## Finding a chosen density of states near the Fermi level among crystals that contain phosphorus

Target: a density of states near the Fermi level of 0.568 states/eV per atom, within 0.020 states/eV per atom, for one of 8 crystals that contain phosphorus. Calculations are done one at a time with rSCAN in GPAW. Before these calculations, all structures had been relaxed using r2SCAN. For each candidate the table gives the mean atomic mass, which is known beforehand.

| candidate | mean atomic mass (u) |
|---|---|
| KSnP (P6_3/mmc) | 63 |
| KCuP (P6_3/mmc) | 45 |
| In2BAsP2 (P3m1) | 63 |
| MoP2 (P6/mmm) | 53 |
| AlGa3Bi3P (Pmm2) | 112 |
| Ba2Cu2AsP (P-6m2) | 85 |
| GaP (rock salt) | 50 |
| Al3AsP2 (P-3m1) | 36 |

Guide for the choice: in earlier results for crystals that contain phosphorus, a higher mean atomic mass mostly comes with a lower density of states near the Fermi level.

Starting with AlGa3Bi3P, the density of states near the Fermi level comes out at 0.038 states/eV per atom. The result is below target. Next comes KSnP, whose mean atomic mass is lower at 63 u, and it gives 0.548 states/eV per atom. Close enough to 0.568 states/eV per atom, so this crystal is the answer. Stopped after two runs.